### Identification of a crystal with a given formation energy among crystals that contain aluminium

The aim was to identify, among 13 crystals that contain aluminium, a crystal whose formation energy equals -0.2817 eV/atom to within 0.0300 eV/atom. Calculations at the PBEsol level were run with Quantum ESPRESSO 7.5 for one candidate at a time.

The mean atomic mass, already known for each candidate, is listed in the following table.

```
candidate   structure  mean atomic mass (u)
AlGa3Sb4         P3m1                 90.40
GaAlAs2          P2/m                 61.64
AlSbPN            R3m                 48.43
Al6InAs2N5       Imm2                 35.47
Al2GaAsP2          Cm                 43.43
Ga3AlN4          P3m1                 36.52
Al4CuIr        P4/mmm                 60.62
AlCuTe2          Ama2                 86.43
AlGa3SbP3        Pmm2                 56.35
AlGaIn4Sb6       P3m1                107.21
AlCuIr           P3m1                 94.25
Sc2AlGaN4          Cm                 30.33
Sc2AlGa3P6       P31m                 42.66
```

Since, for crystals that contain aluminium, a higher mean atomic mass has mostly been accompanied by a higher formation energy in earlier results, candidates are chosen with this in view. A first calculation for AlCuIr gave -0.2033 eV/atom. The value exceeds the target. Accordingly, AlGa3Sb4, whose mean atomic mass is lower at 90.40 u, was calculated next and yielded -0.1130 eV/atom. For AlGa3Sb4, the deviation from the target increased, in contradiction to the rule of thumb. Factors other than the mean atomic mass must contribute, and further candidates were considered. A result above the target was obtained, so AlCuTe2 was selected, having a lower mean atomic mass of 86.43 u. The calculation gave -0.2393 eV/atom. Since the last result was too high, a candidate with a lower mean atomic mass was taken. For GaAlAs2 (61.64 u), -0.1710 eV/atom was obtained. Against expectation, the value for GaAlAs2 lies further from the target. Evidently the mean atomic mass does not determine the outcome alone. The search was continued. Since the last result was too high, a candidate with a lower mean atomic mass was taken. For AlSbPN (48.43 u), -0.2669 eV/atom was obtained. This crystal is therefore the one that was sought, and the search is ended.